**Determination of the strain along [001] under uniaxial stress that yields a target mean nearest-neighbour distance in Ga4Bi2SbP (I-42m)**

For Ga4Bi2SbP (I-42m), the strain along [001] under uniaxial stress is sought that yields a mean nearest-neighbour distance of 2.5247 Å, with a tolerance of 0.0008 Å. Answers are obtained from PBEsol calculations carried out with VASP. The set of settings at which runs were possible comprises 0, +1.5, +3 and +4.5 % and no others.

We begin at 0 %, which gives 2.5098 Å.

The value obtained so far is too low. Since stretching a crystal usually moves its atoms apart, the next run used +1.5 %, which gave 2.5143 Å.

A linear estimate based on the last two runs places the target near +5.0 %. The closest available setting is +4.5 %, which yields 2.5250 Å.

The result agrees with the target of 2.5247 Å within the tolerance, which concludes the search.